Which of 11 crystals that contain gold has a mean nearest-neighbour distance of 2.453 Å, within 0.030 Å? The mean nearest-neighbour distance is calculated with LDA in SIESTA, one candidate at a time.

For all candidates, the mean atomic mass is known in advance:

| candidate | structure | mean atomic mass (u) |
|---|---|---|
| GaAu2BiO4 | P-3m1 | 92 |
| AuPd | P-3m1 | 152 |
| CuAg4AuSn2 | Amm2 | 116 |
| AlGa2Au3O6 | C2/m | 71 |
| InAuSn2 | P4/mmm | 137 |
| LiAu2Sn2Pb | R3m | 141 |
| Au8TeSe4S3 | P3m1 | 132 |
| BeAu | P2_13 | 103 |
| InAuPd2 | P4/mmm | 131 |
| Mn2AuSi | P4/mmm | 84 |
| SrCu3AuSb2 | R3m | 103 |

In crystals that contain gold, as earlier results show, the mean nearest-neighbour distance is mostly larger where the mean atomic mass is higher. This points to which candidate to take.

Our first choice is GaAu2BiO4, and its mean nearest-neighbour distance is 2.067 Å.

The value falls short of the target, which points to a crystal with a higher mean atomic mass. CuAg4AuSn2 has 116 u, and its calculation gives 2.827 Å.

This is too high, so the next candidate should have a lower mean atomic mass: BeAu, with 103 u. It gives 2.471 Å.

No further crystals need to be checked, since this one is within the tolerance of the target.